We want the band gap of InN (zinc blende) at 0.640 eV, within 0.100 eV, and need the share of In replaced by Ga that gets us there. Method: TASK, program: GPAW 26.7.0. Structures come from an earlier relaxation with PBE. The available settings are limited to 0, 25, 75 and 100 %, and the answer must be sought among these.

Starting point 0 %, result 0.158 eV. Since the first run already used an extreme setting and its value was too low, the search can only move one way. 25 % is next and gives 0.594 eV. That matches 0.640 eV within the tolerance. Search finished.